## Finding the pressure that gives K2TeOF4 (Cmcm) a chosen density

Which pressure gives K2TeOF4 (Cmcm) a density of 4.976 g/cm³? A result within 0.080 g/cm³ counts as a hit. Runs are made with PET-OMAD-S in UPET. Settings in between cannot be run. The allowed settings are 0, 5, 10 and 20 GPa.

A first run at 0 GPa gives 3.364 g/cm³. So far the result is too low. Since pressure raises the density, we move to 10 GPa. The result is 4.417 g/cm³. A linear estimate from the last two runs points to about 15.3 GPa. We take the nearest setting, 20 GPa. The result is 4.972 g/cm³. This result matches 4.976 g/cm³ within the tolerance. So the search is complete.